We are given 11 crystals that contain indium. We look for one whose transverse speed of sound equals 2.0 km/s to within 0.1 km/s. Each candidate is calculated separately with PBEsol in VASP 6.6.1. The table below gives the known mean atomic mass of every candidate.

| candidate | structure | mean atomic mass (u) |
|---|---|---|
| YScInN3 | P2/m | 48.45 |
| Ga2InN3 | Imm2 | 49.38 |
| InAs | rock salt | 94.87 |
| NaIn3Sb2Te2 | P-4m2 | 108.27 |
| YInN2 | P-4m2 | 57.94 |
| GaInAg2S4 | I-42m | 66.07 |
| LuIn3 | Cu3Au type | 129.86 |
| YInAu2 | Heusler | 149.42 |
| AlInP2 | R3m | 50.94 |
| Al2In2SeS3 | Pm | 57.34 |
| In3Ni2Cu | Cmmm | 87.57 |

For crystals that contain indium, earlier results link the mean atomic mass to the transverse speed of sound. A higher mean atomic mass mostly comes with a lower transverse speed of sound. The search follows this trend.

1. Step 1: calculate YInN2. The result is 2.4 km/s.
2. The last result lies above the target. We pick GaInAg2S4, since its mean atomic mass of 66.07 u is higher. Its result is 2.0 km/s.

The tolerance is met. We have found the crystal after two runs.